**Selection among crystals that contain gallium by band gap**

The aim is to identify which of 13 crystals that contain gallium has a band gap of 2.480 eV, within 0.100 eV. The band gap is calculated for one candidate at a time, using HSE06@PBE in GPAW. Prior to these calculations, all structures were relaxed with PBE.

Each candidate is listed below together with its mean atomic mass, which is already known.

```
candidate,structure,mean atomic mass (u)
Ga3PN2,Cmc2_1,44.69
Al2Ga3InN6,P-4m2,38.50
Al2GaIn3N6,P3m1,46.02
Ga3AlAs4,P-4m2,66.98
YAlGaN3,Cm,37.94
AlGa2In2N5,C222_1,46.61
Al6Ga2P7N,Cm,33.26
Al5GaN6,P3m1,24.06
GaIn2BN4,Pm,45.78
Mg2Ga3InO8,R-3m,35.76
Al5GaSb5P,Pm,70.37
Zn2Al2GaInO8,C2/m,35.52
Al2GaAs2P,Cm,50.75
```

The selection of candidates is guided by earlier results for crystals that contain gallium, in which a higher mean atomic mass mostly goes with a smaller band gap. The search begins with Al5GaN6. Its band gap is calculated to be 4.638 eV. Being above the target, this result points to a crystal with a higher mean atomic mass. Al2GaIn3N6, whose mean atomic mass is 46.02 u, gives 1.316 eV. The straight line through the two latest results reaches the target at a mean atomic mass near 38.33 u. Al2Ga3InN6, whose mean atomic mass of 38.50 u is the closest among those left, gives 2.487 eV. The value agrees with the target of 2.480 eV within the tolerance, so this crystal is the one being looked for.